Candidates from a set of 9 crystals of three elements are calculated in turn, with PBE in SIESTA, until one has an elastic constant C12 within 5.0 GPa of 90.8 GPa. The volume per atom of each candidate is known from earlier calculations and is listed below.

```
candidate              volume per atom (Å³)
K5ICl4 (P4/mmm)                      34.490
Li6ScPb (R-3m)                       19.776
ZrPtGe (half-Heusler)                19.962
Al2FeRh (Heusler)                    12.763
SnSiO4 (F-43m)                       23.349
HfAgSn (half-Heusler)                25.160
Cd2HgTe3 (I-4m2)                     35.853
ZnSiN2 (P3m1)                        10.793
La3InC (Pm-3m)                       29.215
```

The choice is guided by earlier results for crystals of three elements. In these, a larger volume per atom mostly accompanies a lower elastic constant C12.

The search starts with K5ICl4, which gives 11.7 GPa. Since the value is too low, the search moves to a smaller volume per atom. ZrPtGe, with 19.962 Å³, gives 126.0 GPa. The last two results, taken on a straight line, point to a volume per atom near 24.436 Å³. The next candidate is therefore HfAgSn, at 25.160 Å³, which gives 82.4 GPa. A linear estimate places the target at a volume per atom of about 24.159 Å³. Among those not yet calculated, SnSiO4 comes closest with 23.349 Å³. It yields 91.4 GPa. The search is complete. This crystal is the one that was looked for.